Finding the biaxial strain in the (010) plane that gives Cd5SeS4 (Cm) its wanted volume per atom

For Cd5SeS4 (Cm), we search for the biaxial strain in the (010) plane that brings the volume per atom to 25.714 Å³, within 0.040 Å³. Each run uses PBEsol in VASP. The available runs use 0, +1, +2 and +3 %, and nothing lies in between.

The first run, at +3 %, gives 26.225 Å³. The current result is too high. Since stretching a crystal usually gives it more volume, the next run moves to +1 %, which gives 25.700 Å³. The search ends here, since the result matches 25.714 Å³ within the tolerance.